We look for the biaxial strain in the (110) plane at which Sn (diamond) has a mean nearest-neighbour distance of 2.8394 Å. A result within 0.0020 Å of this counts as a match. All runs use r2SCAN in VASP. Only the following settings are open to us for calculations: -1, -0.5, 0, +0.5 and +1 %. Any answer must come from one of these.

The search starts at 0 %, where the result is 2.8442 Å. Let us use what we know from physics. The current value is too high, and stretching a crystal usually moves its atoms apart. That points us toward −1 %, and the calculation gives 2.8259 Å.

Since the target is between what we found at −1 % and at 0 %, we next run at −0.5 %, which sits between these settings. The result is 2.8349 Å. The search stops here with no match. A straight line between the results for −0.5 % and 0 % reaches 2.8394 Å at about −0.26 %, but those two neighbouring settings are the nearest we can use, and neither result is within the tolerance. The closer one is −0.5 %, at 2.8349 Å.